**Picking from crystals of four elements a crystal with the right transverse speed of sound**

Here is the search for a transverse speed of sound of 2.703 km/s, within 0.100 km/s, among 11 crystals of four elements. The transverse speed of sound was calculated for one candidate at a time, with MACE-MPA-0 in MACE. The mean atomic mass of each candidate, which was already available, is shown in the table that follows.

| candidate | mean atomic mass (u) |
|---|---|
| TaNb3Al4O16 (Immm) | 34.32 |
| SnPb4Te3S2 (R-3m) | 139.44 |
| GaInB2N4 (Pm) | 32.77 |
| YGa2BiO6 (R3) | 53.33 |
| ZrSnPb2O6 (P4/mmm) | 72.03 |
| Zn6TeSe3S2 (P3m1) | 68.41 |
| La2ScAlO6 (Fm-3m) | 44.58 |
| GaIn2As2P (I-4m2) | 80.03 |
| YSc3InN5 (Imm2) | 40.86 |
| In4SbAs2P (I-4) | 95.23 |
| La2AlFeO6 (P4/mmm) | 45.66 |

Past results for crystals of four elements show the mean atomic mass and transverse speed of sound moving in opposite directions for the most part, with a higher mean atomic mass generally meaning a lower transverse speed of sound. That shaped the order of the search.

1. GaInB2N4 was calculated first and gave a transverse speed of sound of 3.255 km/s.
2. Too high, so I moved to a crystal with a higher mean atomic mass, namely La2AlFeO6 (45.66 u), which gave 3.983 km/s.
3. So La2AlFeO6 broke the rule of thumb by moving away from the target, and the mean atomic mass isn't all that matters. The search carries on from here. With the result too high, I turned to In4SbAs2P, which has a higher mean atomic mass (95.23 u), and obtained 1.957 km/s.
4. Going by a straight line through the last two results, the target should lie at a mean atomic mass near 76.98 u. I chose GaIn2As2P (80.03 u), the closest of those not yet tried, and got 2.281 km/s.
5. Drawing a straight line through the two latest results gives about 60.23 u for the mean atomic mass. YGa2BiO6, at 53.33 u, is the nearest of the remaining crystals, and its result was 2.752 km/s.

So this is the crystal in question, and the search ended after five runs.